# Finding the pressure that gives TiSiC2 (P6_3mc) a chosen density

We want the pressure at which TiSiC2 (P6_3mc) has a density of 3.510 g/cm³, give or take 0.010 g/cm³, and find it with PBE in Quantum ESPRESSO 7.5. The runs are restricted to 0, 4, 8 and 12 GPa. No other settings can be used.

The first run, at 8 GPa, gives 3.666 g/cm³. The value so far is too high. Since pressure raises the density, the next run moves to 4 GPa, which gives 3.592 g/cm³. The linear estimate based on the last two results is about −0.4 GPa, so the next run is at 0 GPa, the nearest available setting. It gives 3.515 g/cm³. That is within the tolerance, and the search is complete.